**Pressure as a means of setting the density of Ti3GeC2 (P6_3/mmc)**

Using the unnamed code and r2SCAN+D3(BJ), a series of runs was performed on Ti3GeC2 (P6_3/mmc) to locate the pressure at which its density equals 5.629 g/cm³ within 0.006 g/cm³. Only the following settings can be computed: 0, 1.5, 3 and 4.5 GPa.

Starting at 0 GPa, the calculation returns 5.503 g/cm³.

So far the value is too low. It is known that pressure raises the density. The search therefore continues with 3 GPa, and the result is 5.586 g/cm³.

From a linear estimate based on the last two runs, about 4.6 GPa is expected to give the target. The calculation is therefore run at 4.5 GPa and returns 5.626 g/cm³.

This result is close enough to the target, within the stated tolerance, and the search ends at this point.